# Finding the strain along [001] under uniaxial stress that gives BaZrN2 (P4/nmm) a chosen mean nearest-neighbour distance

This section searches for the strain along [001] under uniaxial stress that brings the mean nearest-neighbour distance of BaZrN2 (P4/nmm) to 2.2150 Å, to within 0.0020 Å, using PBEsol calculations in SIESTA 5.4.2. For this question the available settings are -1.5, 0, +1.5 and +3 %. No other values can be computed.

At 0 %, the first run yields 2.2302 Å.

It is known that stretching a crystal usually moves its atoms apart. As the value obtained so far is too high, the search moves to -1.5 %, and the result there is 2.2145 Å.

The result lies within the tolerance, and the search stops here.